Among 11 elemental crystals, I searched for one whose bulk modulus is 64.54 GPa to within 10.00 GPa. Each candidate was calculated separately with Tersoff in LAMMPS 22 Jul 2025.

From earlier calculations I already have the volume per atom for every candidate, as shown in the following table.

| candidate | volume per atom (Å³) |
|---|---|
| Si (Ia-3) | 18.332 |
| Si (R-3) | 18.193 |
| Si (diamond) | 20.035 |
| Ge (P6_3/mmc) | 22.627 |
| Si (I4/mmm) | 21.288 |
| C (R-3) | 5.596 |
| Si (P6_3/mmc) | 20.036 |
| C (diamond) | 5.667 |
| Si (Cmcm) | 21.983 |
| Ge (P4_32_12) | 21.782 |
| Ge (diamond) | 22.627 |

Earlier results for elemental crystals link the two properties: a larger volume per atom mostly means a lower bulk modulus. I pick the candidate accordingly.

Starting candidate: C (R-3), result 419.46 GPa. The result is above the target. Next came Ge (P4_32_12), with a larger volume per atom of 21.782 Å³, which gave 33.26 GPa. Linear estimate: volume per atom of about 20.471 Å³. Nearest remaining candidate: Si (P6_3/mmc), 20.036 Å³. Result: 97.81 GPa. By a linear estimate from the last two results, the target corresponds to a volume per atom near 20.936 Å³. The closest candidate left is Si (I4/mmm), at 21.288 Å³. It gave 89.14 GPa. After four runs, I am ending the search without a match. Based on the results so far and the rule guiding the search, the crystal I am looking for should have a volume per atom between 21.288 Å³ and 21.782 Å³, but none of the untried candidates falls in that range. The closest result was that of Si (I4/mmm), with 89.14 GPa.